**A target band gap among crystals that contain indium**

This search runs through 9 crystals that contain indium one by one. It stops at a band gap of 1.405 eV, within 0.090 eV. All calculations use PBE in Quantum ESPRESSO. The structures were relaxed beforehand with PBEsol.

For every candidate, the mean atomic mass is already known:

| candidate | structure | mean atomic mass (u) |
|---|---|---|
| ScInO3 | cubic perovskite | 41.6 |
| Al2In2Sb3As | Cmm2 | 90.5 |
| InSb | wurtzite | 118.3 |
| Sc2AlInN4 | R-3m | 36.0 |
| AlInO3 | Cm | 38.0 |
| Sc2AlIn3N6 | Pmm2 | 45.4 |
| In8Te3SO8 | P4/mmm | 73.1 |
| ScInO3 | P6_3/mmc | 41.6 |
| ScGa2InO6 | P-3m1 | 39.5 |

The choice is guided by earlier results for crystals that contain indium. There, a higher mean atomic mass usually means a smaller band gap. The opening candidate, ScInO3 (cubic perovskite), yields 0.000 eV. The result is too low. Next is Sc2AlInN4, with a lower mean atomic mass (36.0 u). It gives 1.400 eV. The result matches 1.405 eV. This crystal is the answer.